The target is a density of 7.16 g/cm³ ± 0.02 g/cm³ for Sr2HfSnO6 (P4/mmm). The required pressure is found from MACE-MPA-0+D3(BJ) runs in MACE 0.3.16. Calculations are available only at 0, 2.5, 5, 7.5 and 10 GPa.

The first run, at 0 GPa, gives 6.86 g/cm³. Because pressure raises the density, a value that is too low points to 2.5 GPa. It gives 6.97 g/cm³.

Linear estimation puts the target at about 6.8 GPa. The nearest setting available is 7.5 GPa, giving 7.16 g/cm³. The result lies within tolerance, so the search stops after three runs.

The table below lists every run in chronological order.

```
pressure (GPa),density (g/cm³)
0,6.86
2.5,6.97
7.5,7.16
```